This search varies the pressure for Ti2SiPbO8 (P3m1) until its density comes within 0.01 g/cm³ of 2.83 g/cm³. Each run uses LDA in CP2K. Runs are possible only at 0, 1, 2, 3 and 4 GPa.

We start at 0 GPa and get 2.73 g/cm³. The current result is too low. It is known that pressure raises the density. This points to 2 GPa, which gives 2.78 g/cm³. The linear estimate from the last two runs is about 4.0 GPa. We run at 4 GPa, the closest available setting, and get 2.83 g/cm³. That is within the tolerance. The search ends after three runs.

The table below lists all runs in the order in which they were made.

```json
[
  {"pressure (GPa)": 0, "density (g/cm³)": 2.73},
  {"pressure (GPa)": 2, "density (g/cm³)": 2.78},
  {"pressure (GPa)": 4, "density (g/cm³)": 2.83}
]
```